**A crystal with a set longitudinal speed of sound, sought among crystals of three elements**

The 12 candidates are crystals of three elements, and the aim is a longitudinal speed of sound of 4.81 km/s within 0.20 km/s. Calculations use SevenNet-l3i5 in SevenNet, one candidate per run.

The candidates and their volume per atom, taken from earlier calculations:

```
candidate  structure  volume per atom (Å³)
ZrHf3N4         R-3m                11.831
Si7GeC8         P3m1                10.713
MgSc2O4          R3m                12.497
Co2Ni5Pt      P4/mmm                11.479
Al4CoIr2        R-3m                14.682
CoNiB2        P2_1/m                 7.948
TiAl6Co6      P6/mmm                12.751
HfNiO3           R-3                11.454
Co2NiPt12       I4/m                14.872
TiCrN2          Pmm2                 8.864
W3Si5Ge           Cm                14.014
SnS2O6          Pa-3                15.434
```

Previous results for crystals of three elements indicate that a larger volume per atom mostly comes with a lower longitudinal speed of sound. Candidates were chosen with this in mind.

A first calculation, for CoNiB2, gives 7.53 km/s. The value lies above the target. A larger volume per atom is therefore sought, and HfNiO3, at 11.454 Å³, gives 5.47 km/s. From a straight line through the two latest results, a volume per atom of about 12.577 Å³ is expected to meet the target. MgSc2O4, with 12.497 Å³, is nearest among the remaining ones. Result: 8.05 km/s. The result for MgSc2O4 moved away from the target, against the rule of thumb. So the volume per atom is not all that counts. The search continues. To bring the result down, SnS2O6 is calculated next, with a larger volume per atom of 15.434 Å³. It gives 4.71 km/s. This crystal is the one sought, and the search ends.